**The pressure at which Si5SnC6 (C2) reaches a target lattice parameter c**

Which pressure gives Si5SnC6 (C2) a lattice parameter c of 6.1580 Å, within 0.0080 Å? We address this with LDA calculations in VASP 6.6.1. Calculations are available only at 0, 5, 10, 15 and 20 GPa.

The initial setting is 0 GPa. It yields 6.2906 Å. The result to date is too high. The next step follows from the fact that pressure usually shortens the lattice parameters. Setting 5 GPa gives 6.2428 Å.

The last two runs define a straight line. This line meets the target at about 13.9 GPa. We use 15 GPa, the nearest available setting, and obtain 6.1589 Å. With this result inside the tolerance, the search stops.